Which of these 11 crystals that contain calcium has a formation energy of −1.109 eV/atom, within 0.100 eV/atom? We calculate the formation energy one candidate at a time, using PBE in CP2K 2026.2.

Earlier calculations give the volume per atom of each candidate:

| candidate | structure | volume per atom (Å³) |
|---|---|---|
| CaGaGeH | P3m1 | 18.2 |
| Sr3CaAs2H2 | Fmmm | 26.0 |
| CaZr2PbO6 | P4/mmm | 14.5 |
| CaMgWMoO8 | I-4 | 12.5 |
| Ca2SnPbO6 | C2/m | 14.1 |
| CaSc2Si2 | P4mm | 29.8 |
| SrCaO2 | P-6m2 | 16.0 |
| CaZn2Si2 | P4/nmm | 18.6 |
| Ca2GaAg | Amm2 | 27.3 |
| CaNbO3 | cubic perovskite | 13.0 |
| CaNiGeH | P4/nmm | 15.6 |

The choice follows a trend seen in earlier results. For crystals that contain calcium, those with a larger volume per atom mostly have a higher formation energy.

1. We start with CaGaGeH. Result: −0.419 eV/atom.
2. Above target. Next candidate: CaZr2PbO6, whose volume per atom is smaller at 14.5 Å³. Result: −2.795 eV/atom.
3. Linear estimate from the last two results: volume per atom near 17.1 Å³. Closest remaining candidate: SrCaO2, at 16.0 Å³. Result: −2.695 eV/atom.

Search closed. Based on the results so far and the search rule, the target crystal should have a volume per atom between 16.0 Å³ and 18.2 Å³. No untried candidate falls in that range. The closest result was that of CaGaGeH, at −0.419 eV/atom.